Calculations with PET-MAD-S 1.6 in UPET 0.3.1 were made for one candidate after another, to find among 11 crystals that contain aluminium one with a Debye temperature of 638.4 K within 20.0 K.

The mean nearest-neighbour distance of each candidate was known from earlier calculations and is listed in the table below.

```
candidate           mean nearest-neighbour distance (Å)
Sc2AlIn3N6 (Fmmm)                                 2.186
Al2GaBAs4 (P-42m)                                 2.268
Al5GaN6 (P31m)                                    1.893
Al3GaInP5 (R3m)                                   2.381
HfTaAl4 (F-43m)                                   2.723
Al3InSb2P2 (Cm)                                   2.477
LaAl3C3 (P6_3/mmc)                                2.135
AlGaSe3 (C2/m)                                    2.434
Al2InAsP2 (P3m1)                                  2.425
AlIn2Sb2P (P3m1)                                  2.646
AlGa4P5 (Imm2)                                    2.360
```

For crystals that contain aluminium, earlier results showed that the Debye temperature was mostly lower where the mean nearest-neighbour distance was larger. The search made use of this.

First, AlGa4P5 was calculated, giving 436.1 K.

The result fell short of the target, and Sc2AlIn3N6, whose mean nearest-neighbour distance was 2.186 Å, was chosen for its smaller mean nearest-neighbour distance. It gave 648.4 K.

This was the crystal that had been looked for, and the search ended.